For NaSnN (P6_3mc), the strain along [0001] under uniaxial stress is to be found at which the volume per atom comes to 17.311 Å³, with a tolerance of 0.020 Å³. The runs are done with PET-MAD-S 1.6 in UPET 0.3.1. Only the settings -3, -2, -1 and 0 % can be used for the runs.

The search is started at -1 %, where 17.460 Å³ results. It is known that stretching a crystal usually gives it more volume. With the current value too high, the search was therefore moved to -3 %, which gave 17.166 Å³. Linear estimation from the last two runs points to about -2.0 %, so -2 % is used as the nearest setting. This yields 17.317 Å³. This result is accepted, as it falls within the tolerance of the target. The search required three runs.